Among 14 crystals that contain molybdenum, one with a density of 6.98 g/cm³, within 0.30 g/cm³, was sought by calculating candidates in sequence with CP2K and rev-vdW-DF2. The candidates and their known mean atomic masses are as follows.

| candidate | mean atomic mass (u) |
|---|---|
| MoS2 (P6_3/mmc) | 53.4 |
| NbWMo2S8 (Pmm2) | 60.4 |
| ReMo2S6 (Cm) | 63.4 |
| W3MoTe4S4 (Pm) | 107.2 |
| WMoSeS3 (P3m1) | 75.8 |
| MoH (P4_2/mmc) | 48.5 |
| RhIrMo6 (Pm-3) | 108.9 |
| Ta3Mo (Fm-3m) | 159.7 |
| TiMoTe2Se2 (P3m1) | 92.8 |
| Ta2Ru3MoSi3 (Amm2) | 93.9 |
| Mo4SiGe7 (Pm) | 76.7 |
| MoSnS4 (P-6m2) | 57.1 |
| MoS3 (P4/ncc) | 48.0 |
| W3MoSe4S4 (Pm) | 91.0 |

Earlier results show a tendency among crystals that contain molybdenum: a higher mean atomic mass mostly goes with a higher density. This served as a guide for the choice.

A first calculation for RhIrMo6 gave 11.80 g/cm³.

With the result too high, a lower mean atomic mass was called for, and ReMo2S6 (63.4 u) came next, giving 5.97 g/cm³.

I estimated the required mean atomic mass at about 71.3 u with a straight line through the last two points. WMoSeS3, at 75.8 u, was the closest match left and gave 6.77 g/cm³.

The calculation for WMoSeS3 gave 6.77 g/cm³, which meets the target of 6.98 g/cm³.